Calculations with SevenNet-0 in SevenNet were run to find the biaxial strain in the (110) plane that brings the mean nearest-neighbour distance of Mn6PtRuN2 (P4/mmm) to 2.084 Å, within 0.002 Å. Only the following settings are available for the runs: -2, -1, 0, +1 and +2 %.

The search begins at 0 %, which gives 2.077 Å. It is known that stretching a crystal usually moves its atoms apart. As the current value is too low, the next setting is +2 %, and it gives 2.094 Å.

A straight line through the last two runs reaches the target at about +0.8 %. The nearest available setting is +1 %, which gives 2.083 Å. Since the result falls within the tolerance of the target, the search ends.